Which of 11 crystals of four elements has a mean nearest-neighbour distance of 2.1543 Å, within 0.0300 Å? I calculate the mean nearest-neighbour distance with PET-OMat-S in UPET 0.3.1, one candidate at a time.

The table gives the known mean atomic mass of each candidate.

\begin{tabular}{lrr}
\hline
candidate & structure & mean atomic mass (u) \\
\hline
In5Cu3Sn3Sb & Amm2 & 103.6 \\
ZrTi2Cr2N5 & R3m & 36.1 \\
Sr2CdWO6 & Pmmn & 56.7 \\
Ce4CdCu2Au & Pmmm & 124.6 \\
Sn5Te2SeS2 & I4mm & 99.2 \\
MnCu2SnTe4 & I-42m & 101.4 \\
Al2GaIn2As5 & R3m & 72.8 \\
Al6NiRh2Ru3 & Cmmm & 60.8 \\
HfTiPb2O6 & I4/m & 73.7 \\
Ti2InCN2 & Cm & 41.8 \\
CsRbCd2Br6 & Fm-3m & 92.3 \\
\hline
\end{tabular}

My choice was guided by earlier results for crystals of four elements. In these, a higher mean atomic mass mostly comes with a larger mean nearest-neighbour distance.

The first candidate is Sn5Te2SeS2, with a mean nearest-neighbour distance of 2.8611 Å. Since the value is above the target, I choose Ti2InCN2, whose mean atomic mass is lower at 41.8 u. Its result is 2.1389 Å. This is the crystal I was looking for.